For CeRu4P12 (Im-3), the pressure is sought at which the change in volume per atom equals -4.1 % within a tolerance of 0.1 %. The calculations use MACE-MPA-0 in MACE. At settings other than 2, 4, 6 and 8 GPa, no runs could be done.

A first run is made at 2 GPa. It gives -1.1 %. At the outermost setting the first result exceeds the target. The remaining candidates all lie on one side of it, so 4 GPa follows, with the result -2.2 %. A linear estimate from the last two results places the target near 7.5 GPa. The run is made at 8 GPa, the closest available setting, and yields -4.1 %. The result -4.1 % at 8 GPa lies within the tolerance. The search ends after three runs.